Candidate search by mean nearest-neighbour distance across crystals of four elements

To find which of 12 crystals of four elements reaches a mean nearest-neighbour distance of 2.0258 Å (within 0.0300 Å), candidates were run one by one with SevenNet-l3i5+D3(BJ) in SevenNet 0.13.0.

Known values of mean atomic mass for all candidates are given in the following table.

```
candidate     structure  mean atomic mass (u)
ScZr2TaO8           I-4                 44.70
Ba3Hf2SnO9        P-3m1                 68.78
Si2GeSnO8            Pm                 31.29
BaZrSn2O7          Imma                 52.54
ZrSiGe2O8          Imm2                 32.71
Ba2ZrHfO6          I4/m                 64.04
Al5Ga3Sb4As4         Cm                 70.68
LaY2AlO6             R3                 43.97
HfSnSe2S2          P3m1                 86.54
Ba2ZrSnO6         Fm-3m                 58.06
PtSn2Se5S            Cm                 95.49
AgBiPCl          Pmn2_1                 95.82
```

Within crystals of four elements, the mean atomic mass and the mean nearest-neighbour distance have tended to rise together: those with a higher mean atomic mass mostly have a larger mean nearest-neighbour distance. This informs the choice.

Al5Ga3Sb4As4 was calculated first and gives 2.5185 Å.

With the result too high, the search moves to Si2GeSnO8, whose mean atomic mass is 31.29 u, a lower value. It yields 1.8394 Å.

From the last two results, a linear estimate calls for a mean atomic mass of roughly 42.10 u. Next is LaY2AlO6, with 43.97 u, returning 2.0400 Å.

The crystal meets the requirement, so no further candidates are checked. Total: three runs.